## Biaxial strain in the (0001) plane and the density of Si5Ge6Sn (P3m1)

For Si5Ge6Sn (P3m1), the question was at which biaxial strain in the (0001) plane its density would equal 4.514 g/cm³, within 0.020 g/cm³. It was answered with PBEsol calculations run in the unnamed plane-wave code. The calculations could be set up only at the following settings: -3, -1.5, 0, +1.5 and +3 %.

The search began at 0 %, which gave 4.295 g/cm³.

The value so far was too low. Since stretching a crystal usually lowers its density, the next run used -1.5 %, which gave 4.391 g/cm³.

A straight line through the last two runs reached the target at about -3.4 %. The nearest available setting was -3 %, which gave 4.500 g/cm³.

This met the target within the tolerance. In all, three runs were made.

The table below lists all runs described above, in the order in which they were made.

\begin{tabular}{lr}
\hline
strain (\%) & density (g/cm³) \\
\hline
0 & 4.295 \\
-1.5 & 4.391 \\
-3 & 4.500 \\
\hline
\end{tabular}